The aim is to identify which of 10 crystals of three elements has a density of 6.124 g/cm³, within 0.100 g/cm³. The density is calculated for one candidate at a time, using MACE-MPA-0 in MACE 0.3.16. The known values of mean atomic mass for the candidates are given below.

```
candidate  structure  mean atomic mass (u)
Cs4SnO4         C2/c                    79
NaGaO2      P6_3/mmc                    31
NiPd2Si6        Immm                    49
Pb4Te3S         C2/m                   155
TiRuSi2       Pmn2_1                    51
Y2InN3         P-3m1                    56
SiGe3O8         Pmmm                    31
Na3BrCl2       P-6m2                    37
MgHg3S4           Pm                    94
AlNi2O4       spinel                    30
```

In earlier results for crystals of three elements, those with a higher mean atomic mass have mostly shown a higher density. The search makes use of this relation when selecting candidates. For Y2InN3, the first crystal considered, the calculation gives 6.511 g/cm³. The value lies above the target. The search therefore moves to TiRuSi2, whose mean atomic mass of 51 u is lower, and obtains 6.146 g/cm³. This is the crystal that was sought, and the search concludes here.